We search 17 films that contain thorium for a density of states near the Fermi level of 0.473 states/eV per atom. The tolerance is 0.040 states/eV per atom. Candidates are calculated one at a time with r2SCAN in the unnamed code.

The following table lists the mean nearest-neighbour distance of the candidates. All values come from earlier calculations.

| candidate | crystal structure | film | mean nearest-neighbour distance (Å) |
|---|---|---|---|
| Th2Sn3Pb3(111) | – | 11 Å, Sn at the surface | 3.225 |
| ThRu2B2(001) | Fddd | 10.0 Å | 2.196 |
| ThWB4(010) | Cmmm | 9.6 Å | 2.043 |
| ThB6(311) | Pm-3m | 3.7 Å | 1.811 |
| ThPt2Si2(100) | P4/nmm | 4.3 Å | 2.530 |
| ThAgPO(100) | P4/nmm | 5.9 Å | 2.411 |
| ThRhSi3(100) | I4mm | 6.4 Å | 2.502 |
| ThPb(11-20) | R-3m | 8.7 Å | 3.348 |
| Th2Cu(101) | I4/mcm | 4.4 Å | 2.790 |
| Th2Ag(101) | I4/mcm | 9.1 Å | 3.082 |
| ThGe2(110) | I4_1/amd | 7.1 Å | 2.730 |
| ThCoSi3(100) | I4mm | 10.3 Å | 2.402 |
| Th2Ga(101) | I4/mcm | 9.1 Å | 3.050 |
| ThAg2(11-20) | P6/mmm | 4.8 Å | 3.078 |
| Th4CuAu(101) | – | 9 Å, Au at the surface | 2.969 |
| Th2Al(101) | I4/mcm | 4.5 Å | 3.053 |
| Th3LaNi4(100) | – | 14 Å, La at the surface | 2.740 |

For films that contain thorium, mean nearest-neighbour distance and density of states near the Fermi level tend to rise together. A larger mean nearest-neighbour distance mostly means a higher density of states near the Fermi level. This trend steers the search.

The first candidate is ThAgPO(100). Its density of states near the Fermi level comes out as 0.187 states/eV per atom. The result is too low. ThGe2(110) has a larger mean nearest-neighbour distance, namely 2.730 Å. It comes out at 0.457 states/eV per atom. This is the crystal we were looking for. Its result matches the target, 0.473 states/eV per atom.